Finding the share of Ta replaced by W that gives Ta (bcc) a chosen transverse speed of sound

Here we search for the share of Ta replaced by W that brings the transverse speed of sound of Ta (bcc) to 2.90 km/s, to within 0.04 km/s. Each trial is a calculation with EAM in LAMMPS. Only 0, 25, 50, 75 and 100 % are available as settings for the runs, and any answer must be chosen from among them.

At 75 %, the starting point of the search, the result is 2.64 km/s. That lies below the target, and one run alone cannot tell us the direction. A second run at 100 % gives 2.87 km/s. The run at 100 % gives 2.87 km/s, which meets the target, and the search ends here after two runs.